Search over pressure for a target change in volume per atom of Sr2ZrTiO6 (I4/m)

The pressure is sought at which the change in volume per atom of Sr2ZrTiO6 (I4/m) comes to -1.3 %, to within 0.2 %. Runs use PBE with the unnamed plane-wave code. The answer is limited to the computed settings, which are 2, 4, 6 and 8 GPa.

Starting at 4 GPa, the run gives -2.4 %. The value lies below the target, and a probe at 6 GPa follows to find the direction. It returns -3.5 %. By linear estimate from the last two runs, the target lies near 2.0 GPa. The run at 2 GPa, the closest setting available, gives -1.3 %. The result lies within the tolerance, and the search stops here.

The table that follows lists each run described above, in order.

<table>
<tr><th>pressure (GPa)</th><th>change in volume (%)</th></tr>
<tr><td>4</td><td>-2.4</td></tr>
<tr><td>6</td><td>-3.5</td></tr>
<tr><td>2</td><td>-1.3</td></tr>
</table>